The aim is the pressure at which ZrTiSiGe (Pm) has a lattice parameter a of 5.070 Å (tolerance 0.005 Å). Runs were done with LDA in Quantum ESPRESSO 7.5. There are no runs outside 0, 3, 6, 9 and 12 GPa, so intermediate settings cannot be checked.

Starting at 6 GPa gives 5.093 Å. The last value is too high, and pressure usually shortens the lattice parameters. The next setting is therefore 9 GPa, with a result of 5.068 Å. The target was 5.070 Å, and this result is within the tolerance, which ends the search. The exact value 5.070 Å lies at about 8.76 GPa, by interpolation between runs.